### Exercise: choosing from crystals that contain gallium by band gap

Using PBE+D3(BJ) in CP2K, we calculated the band gap of one candidate at a time, looking among 10 crystals that contain gallium for a value of 0.717 eV within 0.040 eV. All crystal structures had been relaxed beforehand with PBEsol.

For every candidate, the mean atomic mass had been known beforehand. The table below gave it.

| candidate | mean atomic mass (u) |
|---|---|
| Ga3In3AsP5 (Cm) | 65.29 |
| Al2Ga3SbAs4 (R3m) | 68.46 |
| Al3GaIn2N6 (Cm) | 38.70 |
| Ga4InSb3As2 (I-4m2) | 90.88 |
| Ga3AlAs4 (Pm) | 66.98 |
| LiGaAu (half-Heusler) | 91.21 |
| GaIn2Bi3 (C222) | 154.38 |
| Ga2InP3 (R3) | 57.86 |
| AlGa4SbP4 (Cm) | 55.15 |
| AlGaInAs3 (P3m1) | 72.72 |

For crystals that contain gallium, earlier results indicated that a higher mean atomic mass mostly went with a smaller band gap. We used this to choose among the candidates.

A first run was made for Al2Ga3SbAs4, giving 0.000 eV. Since the value was below the target, the search moved to a lower mean atomic mass with Al3GaIn2N6, at 38.70 u, which gave 1.632 eV. From the last two results, a linear estimate gave a mean atomic mass of about 55.39 u. Of those not yet calculated, AlGa4SbP4 was nearest at 55.15 u. It gave 0.739 eV. With the value inside the tolerance around the target of 0.717 eV, this crystal was the answer, found after three runs.